Which of 11 crystals that contain cobalt has a mean nearest-neighbour distance of 2.123 Å, within 0.030 Å? The mean nearest-neighbour distance is calculated with CHGNet 0.3.0 in the chgnet package, one candidate at a time. The mean atomic mass of each candidate is already known:

```
candidate   structure  mean atomic mass (u)
FeCo3            Pmm2                    58
Co2SiGe          P2_1                    55
MnCoNi3Pd3      P-4m2                    76
CoCO3            R-3c                    24
In4CoAu          R-3m                   119
Fe2CoCu          P2/m                    59
CoPtO2           R-3m                    72
Co2Si        P6_3/mmc                    49
FeCo        CsCl type                    57
Li8CoO6        P6_3cm                    14
MnCoSn2O6          R3                    45
```

The mean atomic mass serves as a guide here, since earlier results for crystals that contain cobalt show that a higher mean atomic mass mostly comes with a larger mean nearest-neighbour distance. First run: FeCo, giving 2.455 Å. Above the target. Next is CoCO3, whose mean atomic mass is lower at 24 u, with a result of 1.467 Å. Linear estimate: mean atomic mass ≈ 46 u. Closest remaining candidate: MnCoSn2O6, at 45 u. Result: 2.069 Å. A straight line through the last two results gives a target mean atomic mass of about 47 u. Co2Si, at 49 u, is the closest one left and yields 2.316 Å. No crystal was found. Judging by the results and the search rule, the mean atomic mass should lie between 45 u and 49 u, yet every remaining candidate falls outside this interval. Closest was MnCoSn2O6, with 2.069 Å.